For BeF2 (P3_121), we search for the thickness of a film with (0001) faces that gives a minimum direct gap of 7.948 eV within 0.006 eV, using r2SCAN in VASP 6.6.1. For this question, the data set offers runs at 7, 8.7, 10.4 and 12.2 Å and nowhere else.

The first run, at 8.7 Å, gives 8.030 eV. Too high, but one run leaves the direction unknown. We therefore run at 10.4 Å, which yields 7.983 eV. The direction is right but the step is too small. A run further on, at 12.2 Å, gives 7.945 eV. With this result inside the tolerance, the search is complete.